For Ga6SbAs5 (P3m1), what biaxial strain in the (11-20) plane gives a density of 4.82 g/cm³ within 0.01 g/cm³? Calculations with SevenNet-l3i5, done in SevenNet, will tell us. Runs were not possible at arbitrary settings. We could use 0, +1.5, +3 and +4.5 % and no others.

At +3 %, the starting point, the calculation yields 4.92 g/cm³.

The result so far is too high. Since stretching a crystal usually lowers its density, the next setting should lie on the side that corrects this, so we ran +4.5 %, which gave 4.82 g/cm³.

The value is within the tolerance, which completes the search after two runs.